# Finding the strain along [0001] under uniaxial stress at which AlGa2N3 (P3m1) reaches a target density

Exercise: at which strain along [0001] under uniaxial stress does the density of AlGa2N3 (P3m1) reach 5.275 g/cm³, within 0.004 g/cm³? Calculations with LDA in CP2K 2026.2 answer this. We may compute the crystal at 0, +0.8, +1.6 and +2.4 % and at no other setting.

At 0 %, the first run gives 5.305 g/cm³. Because stretching a crystal usually lowers its density, a result that is too high calls for +1.6 % next. It gives 5.249 g/cm³. By a straight line through the last two runs, the target lies at about +0.86 %. Running +0.8 %, the closest available, yields 5.277 g/cm³. This matches 5.275 g/cm³ within the tolerance, which ends the search.